This memo tracks a search: for Sr2ScS3F (I4mm), what pressure brings the band gap to 1.81 eV within 0.01 eV? Each run uses revPBE in SIESTA. We did not relax the structures in this step. That had already been done with PBE. Keep in mind that the calculations can only be done at 0, 1.5, 3 and 4.5 GPa.

First up is 0 GPa, giving 1.86 eV.

Too high at the very first setting, which was already at the edge of the range. So the search can only continue on one side, and 1.5 GPa is the next stop. It returns 1.81 eV.

Good enough: it is inside the tolerance band around 1.81 eV, so no further runs are needed.